At which pressure does the lattice parameter c of Ca4CI4 (I4/mmm) reach 17.7156 Å, within 0.0300 Å? We answer this with r2SCAN calculations in VASP 6.6.1. Only the settings 0, 1.5, 3 and 4.5 GPa are available for runs.

At 0 GPa, the first result is 18.2630 Å. So far the result is too high. We know that pressure usually shortens the lattice parameters, so we move to 1.5 GPa and get 18.0529 Å. From the last two runs, a linear estimate puts the target at about 3.9 GPa. At 4.5 GPa, the nearest available setting, the result is 17.7166 Å. That is close enough to the target of 17.7156 Å, and we are done after three runs.

Here are all the runs from this text, in the order they were carried out.

```
pressure (GPa)    c (Å)
0               18.2630
1.5             18.0529
4.5             17.7166
```